This section describes a search for the biaxial strain in the (010) plane at which the calculated density of Al2GaP3 (C222) equals 3.077 g/cm³ within 0.005 g/cm³. All runs used PET-MAD-S 1.6+D3(BJ) as implemented in UPET 0.3.1. Runs are available at -3, -2, -1 and 0 % and at no other settings.

The initial setting of 0 % results in 2.975 g/cm³. The current value is too low. As stretching a crystal usually lowers its density, the appropriate next setting is -2 %, and this yields 3.040 g/cm³. The last two values, joined by a straight line, point to about -3.1 %. Since -3 % is the closest available setting, it was used next and gives 3.074 g/cm³. This meets the target within the tolerance, and the search is therefore complete.

A full record of the runs, in the order in which they were made, is given below.

<table>
<tr><th>strain (%)</th><th>density (g/cm³)</th></tr>
<tr><td>0</td><td>2.975</td></tr>
<tr><td>-2</td><td>3.040</td></tr>
<tr><td>-3</td><td>3.074</td></tr>
</table>